**Minimum direct gap of TiPtSi (half-Heusler) versus biaxial strain in the (001) plane: search for a target value**

Runs with PBE in VASP determine at which biaxial strain in the (001) plane the minimum direct gap of TiPtSi (half-Heusler) comes to 1.52 eV, within 0.01 eV. Only the settings -2.4, -1.6, -0.8 and 0 % are accessible to the calculations.

The first run, at 0 %, gives 1.74 eV. With the value of the first run too high at the extreme setting, the search can proceed in one direction only. It continues with −0.8 %, giving 1.67 eV. Fitting a straight line to the last two runs puts the target near −2.51 %. At −2.4 %, the nearest available setting, the result is 1.52 eV. This is within tolerance of the target, 1.52 eV, and the search ends after three runs.

Summary of all runs in order of execution:

```
strain (%)  minimum direct gap (eV)
0                              1.74
−0.8                           1.67
−2.4                           1.52
```